The band gap of crystals of three elements: finding a suitable crystal

The problem is to find which of 11 crystals of three elements has a band gap of 5.92 eV, within 0.20 eV. The band gap is calculated with G0W0@PBE in VASP 6.6.1, for one candidate at a time. The crystal structures used here had previously been relaxed with PBEsol.

We have at our disposal the mean atomic mass of each candidate, listed in the table below.

```
candidate,mean atomic mass (u)
SrTiO3 (P4mm),37
ZnBe3O4 (I-42m),20
TiOsTe (half-Heusler),122
MgGeO3 (R32),29
HfPtGe (half-Heusler),149
SrTiO3 (P4/mbm),37
YNiBi (half-Heusler),119
B2AsP (P3m1),32
ScInN2 (I-42d),47
NaLi2H3 (P-3m1),7
Al4AsP3 (Amm2),34
```

The choice is guided by a tendency seen in earlier results for crystals of three elements: a higher mean atomic mass mostly goes with a smaller band gap.

The first calculation, for Al4AsP3, yields a band gap of 2.05 eV. As the result is too low, we proceed to NaLi2H3, whose mean atomic mass of 7 u is lower. The calculation gives 5.89 eV. This crystal is therefore the one sought, and the search ends here.